**In search of the right biaxial strain in the (001) plane: the mean nearest-neighbour distance of HfTiV2N4 (P2/m)**

At which biaxial strain in the (001) plane does the mean nearest-neighbour distance of HfTiV2N4 (P2/m) come to 2.097 Å, within 0.001 Å? I tried to answer this with PBEsol calculations in VASP 6.6.1. Only the following settings could be computed: 0, +1, +2 and +3 %.

I started at +2 % and got 2.106 Å. So far the value was too high. It is well established that stretching a crystal usually moves its atoms apart, so the next setting to try was +1 %, and it gave 2.097 Å. This is within the tolerance, so the search is over.